### Locating a wanted maximum zone-centre phonon frequency without LO shift among crystals that contain indium

The search covers 14 crystals that contain indium and seeks a maximum zone-centre phonon frequency without LO shift of 381.5 cm⁻¹, within 20.0 cm⁻¹, using PBEsol in VASP 6.6.1 for one candidate after another. Each candidate already has a calculated volume per atom from earlier work, listed here:

```
candidate	volume per atom (Å³)
ScIn2N3 (P3m1)	15.1
Al3InSb2As2 (Amm2)	27.2
Ga2InAsN2 (P3m1)	16.2
BaInAuAs2 (P3m1)	27.1
InAg (P4/mmm)	19.8
SrMg2ZnIn (I4mm)	25.4
ScGaIn4N6 (C2/m)	11.9
Al3In2P5 (Imm2)	22.2
GaInTe2 (R-3m)	26.8
AlIn3As2P2 (Pmm2)	25.3
In2Ni3Sb (P6/mmm)	16.8
ScInS3 (P6_3/mmc)	22.7
Al3InN4 (Cm)	11.6
In3Ni2Cu (Cmmm)	17.1
```

For crystals that contain indium, earlier results link a larger volume per atom to a lower maximum zone-centre phonon frequency without LO shift in most cases. The choice of the next candidate follows this trend.

The search starts with SrMg2ZnIn, whose maximum zone-centre phonon frequency without LO shift comes out at 233.8 cm⁻¹. The value is too low, so Al3In2P5, with a smaller volume per atom of 22.2 Å³, comes next and gives 437.0 cm⁻¹. A linear estimate from the last two results places the target near a volume per atom of 23.1 Å³. The closest candidate left is ScInS3, at 22.7 Å³, which yields 411.8 cm⁻¹. That is too high, so the next candidate has a larger volume per atom: AlIn3As2P2, with a volume per atom of 25.3 Å³. It gives 378.9 cm⁻¹. This crystal is the one the search looks for, so the search stops here.